At which strain along [010] under uniaxial stress does the mean nearest-neighbour distance of TiMo2 (Fmmm) reach 2.7021 Å, within 0.0020 Å? Calculations with PBE in VASP 6.6.1 answer this. The available settings are -2, -1, 0, +1 and +2 %, and no others.

The calculation at −2 % comes first. It gives 2.7194 Å. Run one used an end setting and came out too high. That leaves settings on one side only. Next is 0 %, which gives 2.6970 Å. The target lies between the results at −2 % and 0 %. So the next run is at −1 %, between them. It gives 2.7088 Å. No setting meets the target. The settings −1 % and 0 % are neighbours, and 2.7021 Å lies between their results. Neither is close enough. The nearest is 0 %, which gives 2.6970 Å. Linear interpolation puts the target at about −0.4 %.

The runs are collected in the following table, in the order they were made.

```
strain (%)  mean nearest-neighbour distance (Å)
−2                                       2.7194
0                                        2.6970
−1                                       2.7088
```